# The effective electron mass of crystals that contain selenium: a screening study

To identify which of 8 crystals that contain selenium has an effective electron mass of 0.20 mₑ, within 0.01 mₑ, candidates are calculated singly with LDA in SIESTA. The geometries used here had been relaxed with r2SCAN+D3(BJ). Previously calculated values of minimum direct gap are as follows.

```json
[
  {"candidate": "SnSeS", "structure": "P3m1", "minimum direct gap (eV)": 1.22},
  {"candidate": "CuSbP2Se6", "structure": "C2", "minimum direct gap (eV)": 0.98},
  {"candidate": "AgBiP2Se6", "structure": "R-3", "minimum direct gap (eV)": 1.32},
  {"candidate": "W4Se5S3", "structure": "P3m1", "minimum direct gap (eV)": 1.08},
  {"candidate": "In2Se3", "structure": "Pnma", "minimum direct gap (eV)": 0.74},
  {"candidate": "Ga3In3Te2Se4", "structure": "Cm", "minimum direct gap (eV)": 0.39},
  {"candidate": "In2SeS", "structure": "R3m", "minimum direct gap (eV)": 0.41},
  {"candidate": "Ga2InSe3", "structure": "Cm", "minimum direct gap (eV)": 0.48}
]
```

In earlier results for crystals that contain selenium, the effective electron mass is mostly larger when the minimum direct gap is larger. This relation is used to select the next candidate.

For In2Se3, the first candidate, the effective electron mass comes out as 0.13 mₑ.

Since the value falls short of the target, a crystal with a larger minimum direct gap is chosen next. This is CuSbP2Se6, at 0.98 eV, which gives 0.20 mₑ.

The search ends here, since this crystal meets the target within the tolerance.